# Exercise: matching a band gap within a set of crystals of space group Cm

We are given 12 crystals of space group Cm and need one with a band gap of 2.8 eV, to within 0.1 eV. Candidates are calculated one by one using SCAN in GPAW. All geometries come from an earlier relaxation with r2SCAN. For every candidate, the mean atomic mass is known in advance:

```
candidate      mean atomic mass (u)
Al3GaP4                        34.3
Zn2Al3GaO8                     29.2
AlGa4P4N                       44.4
Y3Sc2AlN6                      39.0
Al5AsP4                        33.4
Na2LiTaSe3S                    62.9
ScAl2B5N8                      16.6
Cd4TeSe3                      101.8
TaNbW2Si5                      86.9
Ta2W4C3N3                      97.9
In6SbAs3P2                     91.4
Al3GaIn2As3P3                  58.2
```

For crystals of space group Cm, a higher mean atomic mass mostly goes with a smaller band gap, as earlier results show. We use this to choose.

A first calculation on Cd4TeSe3 returns 0.7 eV.

To bring the value up, the next candidate has a lower mean atomic mass: AlGa4P4N (44.4 u). It returns 0.6 eV.

Here the rule of thumb fails: AlGa4P4N lies further from the target, so more than mean atomic mass matters. The search proceeds. As the value falls short of the target, the next candidate should have a lower mean atomic mass. This is ScAl2B5N8, at 16.6 u, which gives 2.8 eV.

That result matches the target of 2.8 eV, and the search stops after three runs.